Using r2SCAN in VASP, we search for the shear strain between [100] and [001] that gives NbSi2 (I4/mmm) a Fermi velocity of 7.24 ×10⁵ m/s, within 0.01 ×10⁵ m/s. The choice is limited to 0, +2.25, +4.5 and +6.75 %, because runs were possible only at these settings.

Starting at 0 % gives a value of 7.33 ×10⁵ m/s. With the first run at the limit of the range and its value too high, only the settings on the far side were left to try. +4.5 % came next and gave 7.24 ×10⁵ m/s. This meets the target within the tolerance, which ended the search.